Which biaxial strain in the (010) plane gives Fe2NiPt (Pmmm) a mean nearest-neighbour distance of 2.517 Å, within 0.002 Å? Runs with PBEsol in CP2K 2026.2 settle this. Only -1.6, -0.8, 0, +0.8 and +1.6 % may be used as settings for the runs.

Starting at -0.8 %, the calculation gives 2.489 Å. At present the value is too low. It is known that stretching a crystal usually moves its atoms apart, so the search moves to 0 %. This gives 2.498 Å. Linearly, the target would lie at about +1.69 %. The closest setting available is +1.6 %. It gives 2.517 Å. That lies within the tolerance, and the search is complete after three runs.